I wanted one of 8 crystals of four elements with an effective hole mass of 0.271 mₑ, within 0.040 mₑ. The candidates were calculated one by one with PBEsol in Quantum ESPRESSO.

For each candidate, the minimum direct gap is already available from earlier calculations:

```
candidate,structure,minimum direct gap (eV)
Al4In3As4P3,R3m,0.77
MgZnCd2Te4,P3m1,0.96
KScZr2O6,I-42m,3.25
BaAl2SnO6,R32,0.33
GePbTeSe,R3m,0.38
Ta2PbBi2O9,I4/mmm,2.73
Hf2SiPbO8,I-4m2,2.21
Zn2Cd3Se2S3,R3m,1.02
```

What helps here is that, in earlier results for crystals of four elements, a larger minimum direct gap has mostly come with a larger effective hole mass. So the minimum direct gap can guide which one to check.

The first calculation is for Al4In3As4P3. It gives 0.224 mₑ. That's below the target. Next is MgZnCd2Te4, whose minimum direct gap is larger at 0.96 eV, and it gives 0.227 mₑ. The value falls short, so the search moves to a larger minimum direct gap. Zn2Cd3Se2S3, with 1.02 eV, comes out at 0.245 mₑ. This one meets the target of 0.271 mₑ, so the search ends here after three runs.